## Dependence of the Poisson's ratio of HfB2 (P6/mmm) on share of Hf replaced by Al

For HfB2 (P6/mmm), the share of Hf replaced by Al is varied until the Poisson's ratio is within 0.01 of 0.19. All runs use PBEsol in VASP 6.6.1. The data set contains runs at 0, 25, 50 and 75 % and at no other settings.

A first calculation at 75 % gives 0.26. The search started at an end of the setting range. That run gave a value above the target, so the remaining candidates all lie on one side of it. 50 % is next and gives 0.24. The change was in the right direction but short of the target. At 25 %, the result is 0.17. The search ends without a match. The target 0.19 lies between the results for the adjacent settings 25 % and 50 %, and both are outside the tolerance. 25 % comes closest (0.17). A straight line between the two results gives about 32 %.